Using LDA in Quantum ESPRESSO 7.5, we search for the pressure at which the volume per atom of LiZnP (half-Heusler) equals 13.30 Å³ to within 0.10 Å³. Here the choice is limited: a run can be performed at 0, 3, 6 and 12 GPa, and at no other setting.

The first run, at 0 GPa, gives 14.62 Å³.

So far the result is too high. Physics tells us that pressure lowers the volume per atom, and following that hint we move to 6 GPa, where the value comes out at 13.70 Å³.

Since the last step helped but did not reach the target, we go further, to 12 GPa, where the calculation gives 12.98 Å³.

The target of 13.30 Å³ falls between the results for 6 GPa and 12 GPa, two adjacent settings, and neither is close enough to count. We therefore report the closer one, 12 GPa, with 12.98 Å³, and note that a linear estimate puts the target at about 9.3 GPa.